## WSeS (single layer): setting the mean nearest-neighbour distance by strain along a shortest lattice vector under uniaxial stress

The question is which strain along a shortest lattice vector under uniaxial stress brings the mean nearest-neighbour distance of WSeS (single layer) to 2.4423 Å, within 0.0006 Å. Calculations with r2SCAN in VASP 6.6.1 answer it. The available settings are 0, +1, +2 and +4 %. No others can be run.

The first run, at 0 %, gives 2.4481 Å. The first setting lay at the edge of the range. The resulting value was too high. The search could only continue in one direction. It continued with +2 %. The value there is 2.4426 Å. The search is done. The setting +2 % gives 2.4426 Å, which meets the target.